The aim is to find the biaxial strain in the (110) plane that brings the volume per atom of TaAgO3 (Fd-3m) to 15.058 Å³, within 0.040 Å³. We answer this with PBE in the unnamed plane-wave code. The available settings are limited to -2.4, -1.2, 0, +1.2 and +2.4 %.

The search begins at -1.2 %, which gives 14.386 Å³.
So far the result is too low. From physics, stretching a crystal usually gives it more volume. This points to 0 %, and the run gives 14.585 Å³.
A linear estimate from the last two runs places the target near +2.9 %. We run the closest available setting, +2.4 %, and obtain 15.035 Å³.
This value is within the tolerance, which ends the search.